Which of the crystals of space group Cmcm has the wanted longitudinal speed of sound

Question: which of 11 crystals of space group Cmcm has a longitudinal speed of sound of 2.5 km/s, within 0.1 km/s? We calculate the longitudinal speed of sound one candidate at a time, using PBEsol in VASP.

The table below shows the mean nearest-neighbour distance for each candidate. These values come from earlier calculations.

```
candidate  mean nearest-neighbour distance (Å)
K2AuP                                   2.8335
CdSO4                                   1.6128
CaGe                                    2.8232
CsLiO                                   2.1401
Ag2SiO3                                 1.8052
K2AuSb                                  3.0892
ZrSi2                                   2.5663
Sn                                      2.8159
HfPt                                    2.7176
Si3Sn                                   2.3990
BaPb                                    3.3757
```

We pick candidates using earlier results for crystals of space group Cmcm. In that group, a larger mean nearest-neighbour distance mostly means a lower longitudinal speed of sound. The search begins with Sn, which gives 3.4 km/s. Since the value is too high, we look for a larger mean nearest-neighbour distance. K2AuSb has 3.0892 Å. It gives 2.5 km/s. This crystal matches the target within the tolerance. The search is done.